This section describes a search for the strain along [010] under uniaxial stress that brings the transverse strain of SiGeN2O (P2_1) to -0.08 %, with a tolerance of 0.02 %. All runs use PBEsol in GPAW 26.7.0. Runs are restricted to the settings -2, -1, +1 and +2 %.

At -2 %, a value of 0.29 % is obtained in the first run.

So far the result is too high. It is known that a crystal that is stretched in one direction usually shrinks across it. The search is therefore moved to -1 %, and 0.18 % is obtained.

A straight line through the last two runs reaches the target at about +1.4 %. The nearest available setting, +1 %, is used next and gives -0.09 %.

This result is accepted as within the tolerance, and the search is concluded.